The aim is to find the strain along [0001] under uniaxial stress at which MoN (NiAs type) has a volume per atom of 9.95 Å³, to within 0.01 Å³. The runs use PBE in VASP. The settings available for the runs are -4.5, -3, -1.5 and 0 %, and no others.

Run one is at 0 %. It gives 10.07 Å³. The value so far is too high. Since stretching a crystal usually gives it more volume, we move to −1.5 %, which gives 10.01 Å³.

A linear estimate based on the last two runs gives −3.0 %. Next is −3 %, the closest available setting, with a result of 9.95 Å³. This meets the target of 9.95 Å³ within the tolerance. The search is complete.